The question here is which share of As replaced by P gives AlAs (rock salt) a volume per atom of 15.93 Å³, to within 0.10 Å³. Calculations with PBEsol, run in VASP 6.6.1, are used to answer it. The possible settings for a run are limited to 0, 25, 50, 75 and 100 %, so the answer has to be found among these values.

The first run, at 25 %, gives 17.58 Å³. The result exceeds the target. With only one run the direction is unclear, so 50 % is tried as a second point and gives 17.03 Å³. The value moved toward the target but did not reach it. Going further, to 75 %, gives 16.49 Å³. The last step went the right way but not far enough, so the next run is at 100 %, further on. It gives 15.95 Å³. This value satisfies the tolerance, so the protocol stops at this point.